## Selecting one of the crystals that contain silicon by its minimum direct gap

Among 14 crystals that contain silicon, I looked for one with a minimum direct gap of 0.83 eV within 0.10 eV, calculating the minimum direct gap with PBEsol in VASP for one candidate at a time. From earlier calculations, I compiled the formation energy of all candidates, as listed below.

```
candidate          formation energy (eV/atom)
BaSr3Si4N8 (Cm)                         -1.31
Cu4SiCS6 (C2)                           -0.14
SiSeS (P1)                              -0.53
Si3SeO8 (C2)                            -2.25
Si11Sn (P-4m2)                           0.05
Hf5SiN8 (R-3m)                          -1.54
Si3SnSe8 (P-4)                          -0.37
Mg4ZrSi2SnN8 (P1)                       -1.09
SiGeO4 (P6_3)                           -2.26
SiGe2SnO8 (Cmmm)                        -1.99
Na2MoSiO6 (R-3)                         -2.25
Cd4SiGeO8 (P2/m)                        -1.57
LuScSi2O7 (C2/c)                        -3.28
Li2SiO3 (Cmc2_1)                        -2.62
```

Among crystals that contain silicon, a higher formation energy has in earlier calculations mostly gone together with a smaller minimum direct gap, and I relied on this to choose the next candidate.

1. The search opened with SiGeO4, which yielded 4.41 eV.
2. With the result too high, I selected Si11Sn, which has a higher formation energy of 0.05 eV/atom. It yielded 0.21 eV.
3. A linear estimate from the last two results places the target near a formation energy of -0.29 eV/atom. The nearest remaining candidate is Si3SnSe8, with -0.37 eV/atom, which gave 1.58 eV.
4. Drawing a straight line through the two most recent points, I expect the target at a formation energy of roughly -0.14 eV/atom. I therefore calculated Cu4SiCS6, whose formation energy of -0.14 eV/atom is the closest left, and obtained 0.81 eV.

With this result inside the tolerance, I identified this crystal as the one sought.